The task is to find a crystal with a formation energy of −2.8391 eV/atom among 11 crystals that contain scandium. A result within 0.1000 eV/atom counts. We run PBE in GPAW 26.7.0, one candidate at a time. From earlier calculations, we have the following values of volume per atom.

```
candidate  structure  volume per atom (Å³)
ScCuSO          Pmm2                 15.01
ScGaAs2          R3m                 26.42
ScV        CsCl type                 19.55
ScGeSbSe4      I-4m2                 25.34
ScAuGe        P6_3mc                 19.05
Na3ScI6        Fm-3m                 42.52
ScZn2CuS4      I-42m                 20.75
ScVAl2Sb2       F222                 19.26
ScAl2GaO6         R3                  9.82
Sc3BiO6           R3                 12.89
YScInN3         P3m1                 12.99
```

We can use a trend seen in crystals that contain scandium. Those with a larger volume per atom mostly have a higher formation energy.

The first candidate is ScAuGe. Its formation energy comes out at −0.7416 eV/atom. Too high, so the next pick has a smaller volume per atom. That is ScAl2GaO6, at 9.82 Å³, and it comes out at −2.7734 eV/atom. Target met. The result for ScAl2GaO6 is −2.7734 eV/atom. The search took two runs in all.